Among 11 crystals that contain oxygen, one is sought whose elastic constant C11 lies within 8.00 GPa of 245.40 GPa. Each candidate is calculated in turn with MACE-MPA-0 in MACE 0.3.16. Values of formation energy from earlier calculations are given for all candidates in the table below.

| candidate | structure | formation energy (eV/atom) |
|---|---|---|
| AlGaAg2O4 | R-3m | -1.73 |
| Ti2NbO6 | P-3m1 | -2.78 |
| SrZr2PbO6 | Fm-3m | -2.95 |
| BaZrSeO2 | P4/mmm | -2.56 |
| CdBi2O6 | P4_2/mnm | -1.03 |
| GaInBi2O6 | P-3m1 | -1.24 |
| K2NbSbO6 | Fm-3m | -2.15 |
| RbBiO2 | R-3m | -1.41 |
| Sr2MgNb2PbO9 | P-3m1 | -2.74 |
| La2YGaO6 | R-3 | -3.18 |
| KSrNbPO6 | F-43m | -2.34 |

The choice is guided by earlier results for crystals that contain oxygen: in most of them, a higher formation energy is accompanied by a lower elastic constant C11. KSrNbPO6 is calculated first, giving an elastic constant C11 of 265.37 GPa. Since the value lies above the target, K2NbSbO6 is chosen for its higher formation energy of -2.15 eV/atom. Its result is 327.07 GPa. The outcome for K2NbSbO6 runs counter to the expected tendency. Clearly more than the formation energy matters here. The search is continued. Since the value lies above the target, RbBiO2 is chosen for its higher formation energy of -1.41 eV/atom. Its result is 120.69 GPa. The last two results, taken on a straight line, point to a formation energy of about -1.86 eV/atom. The next candidate is therefore AlGaAg2O4 (-1.73 eV/atom), giving 240.71 GPa. This crystal is therefore the one sought, and no further candidates are examined.